## Pressure required for a chosen density in BN (P6_3/mmc)

We looked for the pressure that brings the density of BN (P6_3/mmc) to 2.68 g/cm³ (tolerance 0.01 g/cm³), calculating with r2SCAN+rVV10 in the unnamed plane-wave code. Only -2, 0, 0.3, 0.7, 1.5, 3, 5, 9 and 10 GPa can be used as settings for the runs.

The run at 0.7 GPa comes out at 2.38 g/cm³. The current value is too low. As pressure raises the density, 3 GPa is the sensible next step, and it gives 2.48 g/cm³. The last two points, joined by a straight line, meet the target at about 7.60 GPa. We used 9 GPa, the nearest setting, which gives 2.68 g/cm³. That falls within the tolerance, which ends the search after three runs.